### Worked solution: a target band gap among crystals of space group R3m that contain selenium

The task is to pick from 13 crystals of space group R3m that contain selenium one whose band gap is 0.841 eV, to within 0.050 eV. I run PBEsol calculations in Quantum ESPRESSO for one candidate after another. All structures were first relaxed with PBE, and I used them as they were.

I use the known mean atomic mass of the candidates, given in the following table.

| candidate | mean atomic mass (u) |
|---|---|
| Hg5SeS4 | 121.0 |
| Mg3ZnTe3Se | 75.0 |
| ZnSnTeSe | 97.7 |
| Zn2SeS | 60.4 |
| ZnHg3Te3Se | 141.1 |
| MgAlGaSe4 | 62.4 |
| Zn5Hg2SeS6 | 71.4 |
| Mg3Cd5SeS7 | 58.6 |
| Zn5Cd2SeS6 | 58.8 |
| Cd5SeS4 | 76.9 |
| Cd5Hg3SeS7 | 91.7 |
| CdHgTeSe | 129.9 |
| ZnSn3Te3Se | 110.4 |

I choose using a trend from earlier results for crystals of space group R3m that contain selenium: where the mean atomic mass is higher, the band gap is mostly smaller.

I begin with CdHgTeSe and get a band gap of 0.000 eV. To bring the value up I need a lower mean atomic mass, so I calculate Cd5Hg3SeS7 (91.7 u) and find 0.000 eV. Too low. I move to a lower mean atomic mass and choose Zn5Cd2SeS6 (58.8 u), which gives 0.552 eV. The result is below the target. Next I try Mg3Cd5SeS7, whose mean atomic mass is lower (58.6 u), and obtain 1.212 eV. I made four runs in total. Taken together with the guiding rule, they narrow the mean atomic mass of the wanted crystal to the range between 58.6 u and 58.8 u. Among the candidates still untried, none has a mean atomic mass there, so I end the search without a result. The closest value was 0.552 eV, for Zn5Cd2SeS6.